Target: a density of 4.76 g/cm³ for AlGaO3 (Cm), within 0.01 g/cm³. To get there, the biaxial strain in the (100) plane is changed and each run is calculated in UPET 0.3.1 with PET-OMat-S+D3(BJ). The available settings are -2.25, -1.5, -0.75 and 0 %, and no others can be run.

Beginning with -1.5 %, the value comes out at 4.82 g/cm³. Current value too high. As stretching a crystal usually lowers its density, 0 % is the setting to try now. It gives 4.75 g/cm³. This meets the target of 4.76 g/cm³. Search ends. Interpolation between the runs puts exactly 4.76 g/cm³ at about -0.214 %.